Here we search for the share of Au replaced by Pt that gives GaAu (C2) a volume per atom of 16.8 Å³, with a tolerance of 0.1 Å³, by running PBEsol calculations in GPAW. Runs are available at 0, 33.3, 66.7 and 100 % and at no other settings.

Starting at 0 %, the calculation returns 18.5 Å³.

The value from the first run, made at the end of the range, is too high. The remaining settings all lie on one side, so 33.3 % comes next. It yields 17.6 Å³.

From a linear estimate through the last two runs we get about 63 %, so we run at the nearest available setting, 66.7 %. It gives 17.3 Å³.

We are closer but not there yet. A run further on, at 100 %, gives 16.8 Å³.

That is within the tolerance, and no further runs are needed.